# Determination of the share of Bi replaced by Sb that gives LaBi (rock salt) the required lattice parameter a

At which share of Bi replaced by Sb does LaBi (rock salt) attain a lattice parameter a of 6.548 Å, within a tolerance of 0.006 Å? Calculations with PBE in the unnamed plane-wave code are used to answer this. Runs can be carried out at 0, 25, 50, 75 and 100 % only.

Starting at 75 %, the value obtained is 6.574 Å. The result lies above the target. To establish which way the value moves, a further run is made at 50 %. It yields 6.602 Å.

A linear estimate based on the last two results places the target near 98 %. The run is made at the closest available setting, 100 %, and yields 6.546 Å. This is sufficiently close to 6.548 Å, and the search concludes at this point.